The bulk modulus of PtS (P4_2/mmc) depends on the pressure. The aim is a value of 182 GPa, within 2 GPa. The runs use PBEsol in VASP 6.6.1. Calculations are available only at 0, 2.5, 5, 7.5 and 10 GPa.

Run 1 is at 2.5 GPa and gives 161 GPa. This is below the target. A second point is needed to see the trend. At 0 GPa the value is 149 GPa. A linear estimate gives about 6.9 GPa. The run is made at 7.5 GPa, as close as the settings allow. The result is 182 GPa. This value is close enough to the target. The search is complete.